## Adjusting biaxial strain in the (001) plane to reach a chosen density in ScN (rock salt)

I wanted to find the biaxial strain in the (001) plane at which the density of ScN (rock salt) reaches 4.378 g/cm³, within 0.009 g/cm³, using PBE calculations in SIESTA. The available settings are limited to -3, -2, -1 and 0 %, and I have no runs at any other value.

Starting point: −3 %, result 4.439 g/cm³.
The last value was too high. Because stretching a crystal usually lowers its density, I chose −1 % for the next run, and it gave 4.314 g/cm³.
From a straight line through the last two runs I expected the target near −2.0 %. The run at −2 %, the nearest setting, gave 4.376 g/cm³.
The result lies within the tolerance of the target, so no further runs are needed.